We look for the biaxial strain in the (0001) plane that brings the volume per atom of GeSn2Te2Se (P3m1) to 27.60 Å³, within 0.02 Å³, calculating each setting with PBEsol in GPAW. We can only run the calculations at -0.5, 0, +0.5 and +1 %.

First setting: +1 %. Result: 27.99 Å³. The value so far is too high. Since stretching a crystal usually gives it more volume, we move to 0 %, which gives 27.74 Å³.

Following a straight line through the two latest results, the target should lie near -0.56 %. The run at -0.5 %, the nearest setting, gives 27.61 Å³. That is within the tolerance, and the search ends after three runs.

Here is every run from the steps above, listed in the order we made them.

<table>
<tr><th>strain (%)</th><th>volume per atom (Å³)</th></tr>
<tr><td>1</td><td>27.99</td></tr>
<tr><td>0</td><td>27.74</td></tr>
<tr><td>-0.5</td><td>27.61</td></tr>
</table>